Target: a volume per atom of 25.5 Å³, within 0.7 Å³. Candidates: 12 crystals of space group I-42d. Method: MACE-MPA-0 in MACE 0.3.16, one candidate per run. Below, each candidate appears with its known mean atomic mass.

```
candidate  mean atomic mass (u)
WSiC2                      59.0
LiInSe2                    69.9
TiSi2N4                    22.9
ScAgS2                     54.2
LiGaSe2                    58.7
AgBO2                      37.7
AlAgTe2                    97.5
GaAgSe2                    83.9
CaTiN2                     29.0
LiAlSe2                    48.0
ZnSiP2                     38.9
LiPN2                      16.5
```

In earlier results for crystals of space group I-42d, a larger volume per atom mostly comes with a higher mean atomic mass. Candidates are chosen with this in mind.

We start with AgBO2. It gives 9.5 Å³.

Below the target, the search moves to a higher mean atomic mass and takes GaAgSe2 (83.9 u). This gives 25.8 Å³.

It meets the target within the tolerance. The search ends after two runs.